### In-plane stress of ScAl2GaO6 (R3) as a function of biaxial strain in the (11-20) plane

I ran PBE in VASP to find the biaxial strain in the (11-20) plane at which ScAl2GaO6 (R3) reaches an in-plane stress of 5.031 GPa. The tolerance was 0.600 GPa. At the moment the only settings I can compute are -1.6, -0.8, +0.8 and +1.6 %.

At -0.8 %, the first result is -2.906 GPa. The current value is too low. The relevant fact here is that more stretching needs more tensile stress. Following it, the next setting is +1.6 %. That run gives 5.265 GPa. That result meets the target within the tolerance. No further runs are needed. For exactly 5.031 GPa, interpolation between the runs gives about +1.531 %.